Question: at which biaxial strain in the (001) plane does the volume per atom of FeNi3 (Cu3Au type) reach 10.45 Å³, within 0.01 Å³? Calculations with EAM in LAMMPS answer it. Runs are available only at 0, +1, +2 and +3 %.

At 0 %, the first run gives 10.37 Å³. The value so far is too low. Since stretching a crystal usually gives it more volume, the next setting is +2 %. It gives 10.53 Å³.

A straight line through the two latest runs meets the target at about +1.0 %. At +1 %, the nearest setting, the run gives 10.45 Å³. This meets the target of 10.45 Å³. No further runs.